Tuning the mean nearest-neighbour distance of BaSrHN (Cm) by biaxial strain in the (010) plane

At which biaxial strain in the (010) plane does the mean nearest-neighbour distance of BaSrHN (Cm) come to 2.6084 Å, within 0.0020 Å? Calculations with PET-MAD-S 1.6+D3(BJ) in UPET answer this. Runs are available only at the following settings: -2, -1, 0, +1 and +2 %.

The first run, at 0 %, gives 2.6194 Å.

At this point the value is too high. We know that stretching a crystal usually moves its atoms apart. Following that, the next choice is -1 %, and the result is 2.6072 Å. The result lies within the tolerance, and the search is finished.